The task is to find the pressure at which V2O5 (P2_1/m) has a width of the top valence band of 0.48 eV, within 0.01 eV. Calculations with PBEsol, run in the unnamed plane-wave code, provide the answer. The available runs cover 0, 0.3, 7.5 and 10 GPa and nothing in between.

The search opens at 0 GPa, where the result is 0.35 eV. The search began at one boundary of the settings, where the value proved too low. Moving to the only side left, it tries 0.3 GPa and finds 0.36 eV. The result is closer, but not yet at the target, so we continue to 7.5 GPa and get 0.44 eV. A linear estimate from the last two results points to about 11.10 GPa. We run the nearest available setting, 10 GPa, and get 0.48 eV. With the target reached within the tolerance, no further runs are needed. In total the search took four runs.